Which of these 8 crystals of space group I-43m has a maximum atomic spin moment of 1.7 μB, within 0.2 μB? I calculated the maximum atomic spin moment with PBE+U in VASP, one candidate at a time.

From earlier calculations I have the volume per atom for every candidate:

<table>
<tr><th>candidate</th><th>volume per atom (Å³)</th></tr>
<tr><td>K3CrO3</td><td>22.5</td></tr>
<tr><td>Eu4LuHg24</td><td>27.0</td></tr>
<tr><td>Mn4Co3O6F6</td><td>14.1</td></tr>
<tr><td>Ni3Sb4O6F6</td><td>14.5</td></tr>
<tr><td>Mn3Cr4O6F6</td><td>15.7</td></tr>
<tr><td>Eu3Pd4Ge4</td><td>22.2</td></tr>
<tr><td>Co4B6O13</td><td>9.3</td></tr>
<tr><td>Ni3As4O6F6</td><td>13.7</td></tr>
</table>

For crystals of space group I-43m, earlier results point to a pattern: a larger volume per atom usually comes with a larger maximum atomic spin moment. That is what I went by here.

First candidate: Mn3Cr4O6F6, with 4.6 μB. Above the target, so I went to a smaller volume per atom. Ni3As4O6F6 (13.7 Å³) gives 1.8 μB. This is the crystal I was looking for, so the search ends here.